Reaching a chosen density in Si5Ge2 (Cm) by adjusting pressure

We want to find the pressure at which Si5Ge2 (Cm) attains a density of 3.318 g/cm³, to within 0.005 g/cm³. This is done with a series of calculations using PBEsol in GPAW. The settings available for the runs are limited to 0, 1, 2 and 3 GPa.

At 0 GPa, the initial run gives a value of 3.248 g/cm³.

The result up to this point is too low. It is known that pressure raises the density, so the setting has to be shifted accordingly, and with 2 GPa the calculation gives 3.320 g/cm³. The result is close enough to the target value of 3.318 g/cm³ to fall within the tolerance, and the search is complete after two runs.